Targeting a prescribed density of FeB (Pnma) via the biaxial strain in the (010) plane

Objective: the biaxial strain in the (010) plane at which FeB (Pnma) has a density of 7.028 g/cm³, to within 0.010 g/cm³. Method: PBEsol as implemented in VASP. Calculations are available only at the following settings: -2, -1, 0, +1 and +2 %.

At 0 %, the initial calculation yields 7.156 g/cm³. The result so far is too high. Given that stretching a crystal usually lowers its density, +1 % is chosen next and yields 7.091 g/cm³. A linear fit to the two most recent results places the target near +2.0 %. At +2 %, the nearest setting available, the result is 7.023 g/cm³. This meets the target of 7.028 g/cm³ within tolerance, and the search stops.